## Finding the pressure that gives Rh (fcc) a chosen mean nearest-neighbour distance

The aim is to find the pressure at which the mean nearest-neighbour distance of Rh (fcc) reaches 2.655 Å, within 0.001 Å. Calculations with PBEsol in VASP 6.6.1 are used to answer this. At settings other than 0, 3, 6 and 9 GPa, no runs could be done.

The first run, at 9 GPa, gives 2.647 Å.

Up to this point the value was too low. It is known that pressure usually brings the atoms closer together, so the search moved to 6 GPa and obtained 2.655 Å.

The target is reached at 6 GPa, where the value is 2.655 Å. The search took two runs.